Maximum zone-centre phonon frequency without LO shift across crystals of space group P4/mmm: a screening study

Which of the 11 crystals of space group P4/mmm reaches a maximum zone-centre phonon frequency without LO shift of 301.63 cm⁻¹, within 20.00 cm⁻¹? To answer this, PET-MAD-S 1.6 calculations in UPET 0.3.1 are run for one candidate at a time.

Listed below is the mean nearest-neighbour distance of every candidate, as obtained in earlier calculations.

```
candidate   mean nearest-neighbour distance (Å)
NaTlPb2I6                                3.3879
Al5RuW2                                  2.6802
TaSF2                                    2.1096
WTeS6                                    2.3645
CaMgH4                                   2.1422
K2SnPbCl6                                3.0010
Sn6TeSe2S3                               2.9663
CuIr2W                                   2.6551
Hf3TiC4                                  2.2430
TaNbN2                                   2.2028
Ti2RuMo                                  2.6929
```

For crystals of space group P4/mmm, earlier results point to a link: a larger mean nearest-neighbour distance usually comes with a lower maximum zone-centre phonon frequency without LO shift. The search uses this as a guide. The first candidate is CaMgH4, with a maximum zone-centre phonon frequency without LO shift of 1211.06 cm⁻¹. Too high. Next comes NaTlPb2I6, whose mean nearest-neighbour distance is larger, at 3.3879 Å, and its result is 128.34 cm⁻¹. This is too low, so a crystal with a smaller mean nearest-neighbour distance is next: Sn6TeSe2S3, with 2.9663 Å. It gives 184.45 cm⁻¹. Since the result is below the target, the next candidate has a smaller mean nearest-neighbour distance. The choice is Ti2RuMo (2.6929 Å), which gives 322.59 cm⁻¹. Based on the results so far and the selection rule, the crystal sought should have a mean nearest-neighbour distance between 2.6929 Å and 2.9663 Å. None of the candidates not yet tried lies there, so the search closes after four runs without a match. The closest computed value belonged to Ti2RuMo: 322.59 cm⁻¹.